Task: find which of 13 crystals with the half-Heusler structure has a minimum optical phonon frequency of 179.45 cm⁻¹, within 3.00 cm⁻¹. Minimum optical phonon frequency calculated one candidate at a time with PBEsol in VASP 6.6.1. Earlier calculations give the following volume per atom for the candidates.

| candidate | volume per atom (Å³) |
|---|---|
| MgAuSn | 22.01 |
| LuNiSb | 19.71 |
| NbRhSi | 16.63 |
| ZnAlPt | 16.96 |
| CdPtPb | 22.99 |
| HfTiSi | 20.06 |
| NaZnP | 18.49 |
| MgCuSn | 19.44 |
| MgAgSn | 22.27 |
| InAgAu | 21.52 |
| ScAgSn | 22.10 |
| ZnCuAs | 16.38 |
| InAuBi | 25.96 |

Previous results for crystals with the half-Heusler structure: larger volume per atom, mostly lower minimum optical phonon frequency. Used to order the candidates.

1. Run 1, NbRhSi: minimum optical phonon frequency 251.95 cm⁻¹.
2. Above target. The next candidate, InAgAu, has a larger volume per atom of 21.52 Å³ and returns 109.37 cm⁻¹.
3. From the last two results, linearly, target at volume per atom ≈ 19.12 Å³. MgCuSn comes closest with 19.44 Å³ and gives 163.12 cm⁻¹.
4. Linear estimate: volume per atom about 18.81 Å³. Closest remaining candidate NaZnP (18.49 Å³): 173.81 cm⁻¹.
5. Linear estimate puts the volume per atom at about 17.99 Å³, so ZnAlPt (16.96 Å³) is next. It gives 178.48 cm⁻¹.

This crystal fits. No further candidates checked.